Matching a set effective hole mass among crystals that contain aluminium

Target: an effective hole mass of 0.25 mₑ, within 0.04 mₑ, among 11 crystals that contain aluminium. Candidates are run one by one with PBE in GPAW. For each candidate, the band gap from earlier calculations is as follows.

```
candidate   structure  band gap (eV)
AlGa3AsP3          Cm           1.33
Zn2AlCuSe4      I-42m           0.82
Al3As2P        C222_1           1.49
AlGaIn2O6          Cm           1.35
ScAl2GaS6          R3           1.71
LiAl5S8         F-43m           2.20
LiAlS2          I-42d           3.62
Al3In2P5          R3m           1.38
Ga3AlAs4        P-43m           0.52
Ca2TaAlO6      P4/mmm           1.74
YAlSe3            R3c           1.50
```

Guide for crystals that contain aluminium, from earlier results: a larger band gap mostly comes with a larger effective hole mass.

First: YAlSe3, with an effective hole mass of 0.31 mₑ.

That is too high, so a crystal with a smaller band gap is next: Al3As2P, at 1.49 eV. It gives 0.27 mₑ.

With this result the search is complete: this crystal meets 0.25 mₑ.